A wanted electron affinity among films with (001) faces: search notes

Target: an electron affinity of 0.403 eV (tolerance 0.100 eV) among 12 films with (001) faces. I run LDA in SIESTA 5.4.2 on one candidate after another. Before these calculations I had relaxed all crystal structures with PBEsol.

The band gap of every candidate is known from earlier calculations. I list them here.

| candidate | crystal structure | film | band gap (eV) |
|---|---|---|---|
| KF(001) | rock salt | 15.9 Å | 5.80 |
| MgTa2O6(001) | P4_2/mnm | 18.4 Å | 2.58 |
| HfTiO4(001) | P2_1 | 15.1 Å | 2.50 |
| CrO2(001) | P4_2/mnm | 5.8 Å | 0.46 |
| Ta3N5(001) | Cmcm | 5.1 Å | 0.64 |
| YNbO4(001) | P2/c | 10.5 Å | 3.49 |
| HfGeO4(001) | I4_1/a | 5.2 Å | 3.33 |
| Al4SiO8(001) | C2/m | 14.8 Å | 2.50 |
| MgGeO3(001) | C2/m | 18.7 Å | 2.37 |
| SiO2(001) | P4_12_12 | 5.3 Å | 3.40 |
| SiGeO4(001) | P-42_1m | 11.2 Å | 0.85 |
| BiS2(001) | C2/m | 13.2 Å | 0.98 |

For films with (001) faces, earlier results suggest that the electron affinity is mostly smaller where the band gap is larger. I pick candidates on that basis.

First candidate: Al4SiO8(001). Its electron affinity comes out as 4.436 eV. Above target, so I go to KF(001), with a larger band gap of 5.80 eV, and get 0.369 eV. That is the one. I stop here.